The aim here is to find the thickness of a film with (110) faces at which ZnO (zinc blende) attains an electron affinity of 5.15 eV, to within 0.01 eV. The electron affinity is computed with LDA in GPAW 26.7.0. The crystal structures entering these calculations had been relaxed with r2SCAN in a prior step. Calculations are available only at the following settings: 6.4, 8, 9.7 and 11.3 Å.

The first run, at 8 Å, gives 5.05 eV.

Being below the target, this result calls for a second run to fix the direction. At 9.7 Å, the value is 5.15 eV.

This meets the target of 5.15 eV within the tolerance, which concludes the search after two runs.